The share of B replaced by Al at which B2AsP (P-4m2) reaches a target mean nearest-neighbour distance

The question here is which share of B replaced by Al sets the mean nearest-neighbour distance of B2AsP (P-4m2) to 2.050 Å, within 0.020 Å, and we answer it with LDA calculations in CP2K. The available settings are 0, 25, 75 and 100 %, and no others.

A first calculation at 100 % gives 2.381 Å. A first result above the target at the outermost setting leaves only one direction open. The search therefore turns to 75 % and finds 2.160 Å.

We move further in the same direction, to 25 %, since the last step falls short. This yields 2.042 Å. The value falls within the tolerance, and the search concludes here. For exactly 2.050 Å, interpolation between the runs suggests about 28.4 %.